The question is which of 12 crystals that contain aluminium has a minimum direct gap of 7.0 eV, within 0.1 eV. The minimum direct gap is calculated for one candidate at a time with LAK in VASP. All structures were relaxed with r2SCAN before these calculations were carried out.

The known values of mean atomic mass for all candidates are given in the following table.

```
candidate	mean atomic mass (u)
Sc2AlGaN4 (P3m1)	30.33
AlIn4N5 (R3m)	55.63
Al5SbAs2P2 (Imm2)	46.85
AlIn2AsN4 (I-4)	48.45
CsAlBr2Cl2 (R3m)	65.10
AlAgO2 (Pna2_1)	41.71
AlIn5As4P2 (Pmm2)	80.23
Y2Sc2AlInN6 (P2/m)	41.13
ZnAl2SiN4 (Pm)	25.43
AlN (rock salt)	20.49
ScAlO3 (Cm)	23.99
LaAl2BiO6 (I-42m)	49.78
```

For crystals that contain aluminium, earlier results show that a higher mean atomic mass mostly goes with a smaller minimum direct gap. This was used to guide the choice.

1. The first candidate is LaAl2BiO6, for which a minimum direct gap of 3.3 eV is obtained.
2. Too low a value is obtained, so the search moves to a lower mean atomic mass. AlN, at 20.49 u, gives 7.0 eV.

The result lies within tolerance, so this is the crystal being searched for.